This section locates, by PET-OMAD-S calculations in UPET, the share of Cl replaced by I for which the volume per atom of RbCl (rock salt) equals 45.92 Å³ within 0.70 Å³. Calculations are available only at 0, 25, 50, 75 and 100 %.

At 50 %, the first calculation yields 42.68 Å³. A single run leaves the direction open, and the value is below the target. We therefore calculate at 0 % as well and obtain 35.02 Å³. Drawing a straight line through the last two results gives about 71 % for the target. At 75 %, the nearest setting available, the result is 45.71 Å³. This result lies within the tolerance, which ends the search after three runs.